Determination of the pressure at which Cd2PbTe2Se (Imm2) attains a specified lattice parameter a

This entry determines, by calculations with LDA in SIESTA 5.4.2, the pressure that brings the lattice parameter a of Cd2PbTe2Se (Imm2) to 4.3023 Å within 0.0100 Å. Only the settings 0, 2, 4 and 6 GPa may be used for the runs.

The initial run is made at 2 GPa and gives 4.3874 Å. The value so far is too high. Since pressure usually shortens the lattice parameters, the next setting is 6 GPa, which gives 4.2109 Å.

Linear estimation from the last two runs suggests 3.9 GPa. Taking the nearest available setting, 4 GPa, one obtains 4.2980 Å. The result meets the target within the tolerance, and the search stops here, after three runs.